Among 13 crystals of space group Pn-3m, the aim is to find a crystal with a density of 1.95 g/cm³, within 0.20 g/cm³. Each candidate is calculated in turn, using PBE in VASP 6.6.1.

The mean atomic mass of every candidate is already known and is listed in the table below.

\begin{tabular}{lr}
\hline
candidate & mean atomic mass (u) \\
\hline
Ag2O & 77 \\
B3P2 & 19 \\
PTe2 & 95 \\
Rb2Sb & 98 \\
Sn2C3 & 55 \\
B2Te & 50 \\
Cu2W & 104 \\
Ti2Te & 74 \\
Bi3As2 & 155 \\
Li3O2 & 11 \\
GaC2 & 31 \\
Ca2O3 & 26 \\
Nb2H & 62 \\
\hline
\end{tabular}

Earlier results for crystals of space group Pn-3m indicate that a higher mean atomic mass mostly goes with a higher density, and the workflow uses this to choose among the candidates.

Beginning with B2Te, the workflow obtains a density of 4.17 g/cm³.

With the last result too high, Li3O2 is chosen next for its lower mean atomic mass of 11 u. Its calculation gives 1.86 g/cm³.

Li3O2 meets the target of 1.95 g/cm³ with 1.86 g/cm³, after two runs.